### Finding the pressure at which In2O3 (Ia-3) reaches a target band gap

I looked for the pressure that brings the band gap of In2O3 (Ia-3) to 1.216 eV, within 0.020 eV, using optB88-vdW in CP2K and trying one setting after another. I should add that the structures used here had already been relaxed with PBE. I should add that I can only run the calculations at 0, 3, 6, 9 and 12 GPa and at nothing in between.

I started at 0 GPa and got 0.905 eV. Because the run at the end of the range already gave too low a value, the remaining candidates all lay on one side of it. Of those, 6 GPa was next, and it gave 1.112 eV. A linear estimate from the last two runs gives roughly 9.0 GPa, and since 9 GPa is the nearest available setting, I ran that and obtained 1.207 eV. Since this lies within the tolerance, the search was complete after three runs.